Calculations with PBEsol in Quantum ESPRESSO, one candidate at a time, are to find which of 14 crystals of four elements has a minimum direct gap of 1.56 eV within 0.10 eV.

Earlier calculations supply the volume per atom of the candidates, which the table below collects.

| candidate | structure | volume per atom (Å³) |
|---|---|---|
| Li2NbSbO6 | R3 | 11.2 |
| KTaCu2Se4 | Ama2 | 24.8 |
| ScAl2InS6 | Cm | 20.4 |
| MgCdSn2O6 | R3 | 12.1 |
| Mg2HfTiO6 | R3 | 10.7 |
| SnPbB2O6 | R-3 | 12.1 |
| AlIn2Cu3O6 | P-3m1 | 12.3 |
| Li6HS2I | C2 | 17.7 |
| AlIn3As3P | P3m1 | 26.1 |
| SiGeSnO6 | P2 | 17.3 |
| ZnPb3Se2S2 | Cm | 30.4 |
| BaMg2AsP | P3m1 | 25.5 |
| Zr2SiGeO8 | Cmm2 | 10.6 |
| Al2Ga2GeO8 | C2/m | 10.3 |

In crystals of four elements, as earlier results show, the minimum direct gap mostly falls as the volume per atom rises, being smaller where the volume per atom is larger, and the choice follows this. Starting with ZnPb3Se2S2, the result is 1.38 eV. Since the result is too low, AlIn3As3P is taken next, with its smaller volume per atom of 26.1 Å³. It gives 0.21 eV. The rule of thumb fails for AlIn3As3P, whose result moved away from the target, so more than the volume per atom is at work. The search goes on. Since the result is too low, Li6HS2I is taken next, with its smaller volume per atom of 17.7 Å³. It gives 3.64 eV. A straight line through the last two results puts the target at a volume per atom of about 22.8 Å³. Of the crystals left, KTaCu2Se4 comes nearest, at 24.8 Å³, and gives 1.59 eV. This crystal is therefore the one sought, found after four runs.